The task is to find the biaxial strain in the (0001) plane at which MoSeS (R3m) has a refractive index of 3.723. A deviation of 0.005 is allowed. Each run is a calculation with PBE+D3(BJ), done in VASP. A calculation is possible at -2, -1, 0, +1 and +2 %, but at no other setting.

First, a run at 0 %. This gives 3.745. This is too high. One run does not show which way to go. So a second run is made at +2 %. It gives 3.810. A straight line through the last two runs reaches the target at about -0.7 %. The nearest setting available is -1 %. It gives 3.724. This meets the target of 3.723 within the tolerance. The search took three runs.